At which strain along [11-20] under uniaxial stress does the volume per atom of AlBAsN (P-6m2) reach 14.72 Å³, within 0.02 Å³? We answer this with PBE+D3(BJ) calculations in GPAW. The accessible settings are restricted to -2, -1, 0, +1 and +2 %.

At 0 %, the initial calculation yields 14.89 Å³.

−1 % is chosen next because the value is too high and stretching a crystal usually gives it more volume. This run gives 14.80 Å³.

The last two results, joined by a straight line, meet the target at roughly −1.9 %. At −2 %, the nearest setting, the calculation yields 14.71 Å³.

The result is close enough to the target of 14.72 Å³, so no further runs are needed.

The table below summarizes every run in chronological order.

| strain (%) | volume per atom (Å³) |
|---|---|
| 0 | 14.89 |
| −1 | 14.80 |
| −2 | 14.71 |